How to find the biaxial strain in the (0001) plane that gives SnS2 (CdI2 type) a wanted volume per atom

Using r2SCAN+D3(BJ) in GPAW 26.7.0, we calculate the volume per atom of SnS2 (CdI2 type) at several settings of the biaxial strain in the (0001) plane, looking for the one that gives 22.75 Å³ within 0.03 Å³. Runs are available at -1, -0.5, 0, +0.5 and +1 % and at no other settings.

Starting at 0 %, the calculation returns 22.88 Å³. A value that is too high can be corrected with some basic physics: stretching a crystal usually gives it more volume. So we move to -1 %. This gives 22.59 Å³. The straight line through our last two points crosses the target near -0.45 %. Running at -0.5 %, the closest setting, gives 22.74 Å³. That is within the tolerance, and no further runs are needed.

The runs described so far are summarised below, in the order in which they were done.

```
strain (%)  volume per atom (Å³)
0                          22.88
-1                         22.59
-0.5                       22.74
```